The goal is a crystal with an elastic constant C13 of 47.0 GPa, within 2.0 GPa, from among 9 crystals of space group R-3m that contain sulfur. Each candidate is computed separately using PBEsol in GPAW.

The table lists the formation energy of each candidate, taken from earlier calculations.

```
candidate,formation energy (eV/atom)
NaYS2,-1.91
Mg3Sn2S2,-0.38
LiGaS2,-0.95
BaPbS2,-1.32
Ir3Sn2S2,-0.31
CsBiS2,-0.82
ScAgS2,-1.22
LaTlS2,-1.50
LiScS2,-1.85
```

Among crystals of space group R-3m that contain sulfur, a higher formation energy has mostly gone with a higher elastic constant C13 in earlier results. The choice of candidates follows this.

The search starts with ScAgS2, which gives 67.6 GPa. This is too high, so a crystal with a lower formation energy is next: NaYS2, with -1.91 eV/atom. It gives 25.6 GPa. The last two results, taken on a straight line, point to a formation energy near -1.56 eV/atom. The next candidate is therefore LaTlS2, at -1.50 eV/atom, which gives 32.9 GPa. Since the value is too low, the search moves to a higher formation energy. BaPbS2, with -1.32 eV/atom, gives 42.2 GPa. The search ends without a match. From the results so far and the rule guiding the search, the wanted crystal should have a formation energy between -1.32 eV/atom and -1.22 eV/atom. None of the untried candidates falls in that interval. The closest result was that of BaPbS2, at 42.2 GPa.